# SrCu2O2 (I4_1/amd): finding the biaxial strain in the (110) plane that gives a chosen volume per atom

Goal: find the biaxial strain in the (110) plane at which SrCu2O2 (I4_1/amd) has a volume per atom of 14.668 Å³ (±0.007 Å³). All runs used r2SCAN in VASP 6.6.1. Runs are only available at 0, +0.5, +1 and +1.5 %.

Starting at +1 %: 14.758 Å³. Since stretching a crystal usually gives it more volume and the value so far is too high, +0.5 % is the next setting to try. It gives 14.705 Å³. The last two runs, joined by a straight line, put the target near +0.15 %. The closest available, 0 %, gives 14.664 Å³. That meets the target of 14.668 Å³ within the tolerance, so no further runs are needed.